## Screening crystals of space group C2/c for a target density

Using PBEsol in VASP 6.6.1, the density is calculated for candidates from 13 crystals of space group C2/c in turn until one lies within 0.2 g/cm³ of 5.5 g/cm³. Known values of mean atomic mass for all candidates are listed here.

| candidate | mean atomic mass (u) |
|---|---|
| Al2Si2O7 | 20.19 |
| CrSeO4 | 32.49 |
| LiNbSe3 | 67.35 |
| NaTiAgO3 | 37.79 |
| Pd3Ir | 127.87 |
| Sb2Te3 | 125.26 |
| CsLuC2O6 | 42.79 |
| PtAs2 | 114.97 |
| K2ZrF6 | 31.49 |
| RbSbO2 | 59.81 |
| LiTaGeO5 | 42.56 |
| MoP4 | 43.97 |
| Li2ZrO3 | 25.52 |

For crystals of space group C2/c, earlier results link a higher mean atomic mass with a higher density in most cases. Candidates are picked on that basis. Li2ZrO3 is calculated first and gives 4.2 g/cm³. To bring the value up, LiTaGeO5 is calculated next, with a higher mean atomic mass of 42.56 u. It yields 5.6 g/cm³. This crystal is the one that was looked for, and the search ends here.